## Biaxial strain in the (10-10) plane required for a target density in Zn3HgS4 (P3m1)

We want to find the biaxial strain in the (10-10) plane that brings the density of Zn3HgS4 (P3m1) to 5.18 g/cm³, within 0.01 g/cm³. The density is calculated with Stillinger-Weber, using LAMMPS. Only the settings -2, -1, 0, +1 and +2 % can be used for the calculations.

A first run at -2 % gives 5.27 g/cm³. The value so far is too high. Since stretching a crystal usually lowers its density, the next run moves to -1 %, which gives 5.22 g/cm³. Drawing a straight line through the last two results gives about -0.2 % for the target. The closest setting that can be run is 0 %. It gives 5.18 g/cm³. That is within the accepted range of the target, so the search finishes here.